## Search over biaxial strain in the (0001) plane for the effective electron mass of Mo2TeSe3 (P3m1)

Target: effective electron mass of Mo2TeSe3 (P3m1) at 0.68 mₑ ± 0.01 mₑ. Variable: biaxial strain in the (0001) plane. Method PBE+D3(BJ), program VASP 6.6.1. Runs are available only at -2.4, -1.2, 0 and +2.4 %.

Start at 0 %. Result: 0.52 mₑ.
Below target, direction unknown from one point. Second run at -1.2 % gives 0.48 mₑ.
Wrong direction. Next at +2.4 %, on the other side: 0.68 mₑ.
That meets the tolerance. No further runs needed.